Search for the number of layers at which GeSe (Pnma) reaches a given minimum direct gap

Goal: a minimum direct gap of 0.982 eV for GeSe (Pnma), within 0.010 eV, by varying the number of layers. All runs use rev-vdW-DF2 in VASP 6.6.1. Only the settings 1, 2, 3 and 4 layers are available for runs.

At 1 layer, the first calculation gives 1.114 eV.

The value from the first run, made at an end of the range, is too high. The settings left all lie on one side. The next run uses 2 layers and yields 0.981 eV. With this result inside the tolerance, the search for 0.982 eV is complete.